Here is how I searched 9 crystals that contain boron for a band gap of 2.75 eV, to within 0.20 eV. Each candidate was calculated separately with SCAN in GPAW 26.7.0. The structures themselves come from an earlier relaxation with rev-vdW-DF2. These are the candidates, each with its known mean atomic mass:

```
candidate	mean atomic mass (u)
BN (P-6m2)	12
AlBN2 (P-6m2)	16
BAs (P6_3/mmc)	43
Al2B2PN3 (Pmm2)	19
Ga3B2SbN6 (P3m1)	36
AlBN2 (Cmm2)	16
GaBSbN (Pmm2)	54
InBN2 (P-6m2)	38
BN (P6_3/mmc)	12
```

The choice was guided by earlier results on crystals that contain boron: those with a higher mean atomic mass mostly have a smaller band gap. For InBN2, my first calculation, I got 0.00 eV. That was too low. I tried AlBN2 (P-6m2) next, with a mean atomic mass of 16 u, which is lower, and found 2.77 eV. So this one fits, and I did not need to look further.